For Si3GeC2 (P3m1), the question is which pressure gives a lattice parameter a of 2.980 Å within 0.005 Å. It is answered with r2SCAN calculations, run in the unnamed code. The choice is limited to 0, 5, 10, 15 and 20 GPa, since these are the only settings at which runs can be made.

At 0 GPa, the first run yields 3.058 Å. Here the value is too high, and pressure usually shortens the lattice parameters. This points to 5 GPa as the next setting, which yields 3.025 Å. Following a straight line through the last two runs, the target lies near 11.8 GPa. The next run uses 10 GPa, the nearest setting, and gives 2.996 Å. A straight line through the last two runs reaches the target at about 12.8 GPa. The nearest available setting is 15 GPa, which gives 2.970 Å. No setting reaches the target of 2.980 Å. The neighbouring settings 10 GPa and 15 GPa give results on either side of it, but neither lies within the tolerance. The closer of the two is 15 GPa, with 2.970 Å. A straight line between the two results crosses the target at about 13.1 GPa.